This section identifies which of 11 crystals that contain tantalum reaches an effective electron mass of 0.449 mₑ to within 0.030 mₑ. Each candidate is calculated in turn with PBE in CP2K 2026.2. Structural relaxation had been carried out with LDA before the present calculations. Earlier calculations give the band gap for every candidate, as listed in the following table.

\begin{tabular}{lr}
\hline
candidate & band gap (eV) \\
\hline
ScTaGe2O6 (Fm-3m) & 1.761 \\
NaTaSeS (P-6m2) & 0.488 \\
TaSbO5 (Pm) & 1.476 \\
LuY2ScTa4O16 (C2) & 3.896 \\
TaNbH2O6 (R32) & 2.147 \\
Na2TaNbO6 (R3) & 2.833 \\
TaNbCu2O6 (R32) & 0.524 \\
Cs2RbTaO8 (I-42m) & 3.631 \\
TaNO (P2\_1/c) & 1.972 \\
K2TaNbO6 (R3m) & 1.974 \\
TaAlSiGeO8 (I-4m2) & 3.932 \\
\hline
\end{tabular}

For crystals that contain tantalum, earlier results indicate that the effective electron mass is mostly larger where the band gap is larger. This trend guides the search. The first candidate is TaAlSiGeO8, with a calculated effective electron mass of 0.969 mₑ. This is above the target, so a crystal with a smaller band gap is next: K2TaNbO6, with 1.974 eV. It gives 0.421 mₑ. It is the crystal that was looked for, and the search ends here.